The task is to find the pressure that brings the mean nearest-neighbour distance of V2AlC (P6_3/mmc) to 2.140 Å within 0.002 Å. I use LDA in VASP 6.6.1 for each run. Only the following settings can be computed: 0, 3, 6, 9 and 12 GPa.

A first run at 6 GPa yields 2.147 Å. 12 GPa is the next setting I try, because the value is too high and pressure usually brings the atoms closer together. It yields 2.131 Å. A straight line through the last two runs reaches the target at about 8.6 GPa. The nearest available setting is 9 GPa, which gives 2.139 Å. With 2.139 Å at 9 GPa, the target of 2.140 Å is reached, after three runs in total.